Finding the biaxial strain in the (0001) plane that gives Ga4SeS3 (P3m1) its wanted mean nearest-neighbour distance

At which biaxial strain in the (0001) plane does the mean nearest-neighbour distance of Ga4SeS3 (P3m1) reach 2.3834 Å, within 0.0010 Å? Calculations with PBE+D3(BJ) in VASP 6.6.1 answer this. The available runs use 0, +0.5, +1 and +1.5 %, and nothing lies in between.

The search begins at +1 %, which gives 2.3852 Å.

The current result is too high. Since stretching a crystal usually moves its atoms apart, the next run moves to +0.5 %, which gives 2.3802 Å. Since 2.3834 Å falls between the results of the adjacent settings +0.5 % and +1 %, and both lie outside the tolerance, no setting succeeds. The nearest is +1 % with 2.3852 Å. A linear estimate puts the target at roughly +0.82 %.